We have 13 crystals that contain sulfur. We want one whose density is 3.986 g/cm³, give or take 0.100 g/cm³. The density comes from PBEsol calculations in GPAW, one crystal after another. We already have the mean atomic mass for all candidates. They are listed here.

| candidate | structure | mean atomic mass (u) |
|---|---|---|
| ScVSi2S2 | P4mm | 36 |
| CoAsS | P2_13 | 55 |
| NaTiS2 | R-3m | 34 |
| Sn4Pb4Te3SeS4 | R3m | 118 |
| MgCu2SeS2 | I-4m2 | 49 |
| SnS | Pnma | 75 |
| AgSbSeS | P2_1/m | 85 |
| Sc2MnS3 | Immm | 40 |
| PbSO3 | P2_1/m | 57 |
| Zn3Be2HgS6 | P3m1 | 51 |
| TaNbCu6S8 | P-42m | 57 |
| HfSn2Pb3S9 | Cmmm | 88 |
| ScSnSbS4 | I-4m2 | 59 |

In crystals that contain sulfur, mean atomic mass and density mostly rise together: a higher mean atomic mass goes with a higher density. Earlier results show this, and we use it here. We start with TaNbCu6S8. The result is 4.697 g/cm³. The result is above the target. Next: a crystal with a lower mean atomic mass, namely Sc2MnS3 (40 u). Result: 3.983 g/cm³. This crystal meets the target of 3.986 g/cm³. The search ends after two runs.